The task is to find the strain along [111] under uniaxial stress at which Si (diamond) has a mean nearest-neighbour distance of 2.3429 Å, to within 0.0005 Å. The mean nearest-neighbour distance is calculated with Stillinger-Weber in LAMMPS. Calculations can only be carried out at the following settings: -0.8, 0, +0.8 and +1.6 %.

The search begins with a run at 0 %, which gives 2.3517 Å.

The value so far is too high. Since stretching a crystal usually moves its atoms apart, the next setting to try is -0.8 %, which gives 2.3429 Å.

Since this value lies within the tolerance, no further run is needed.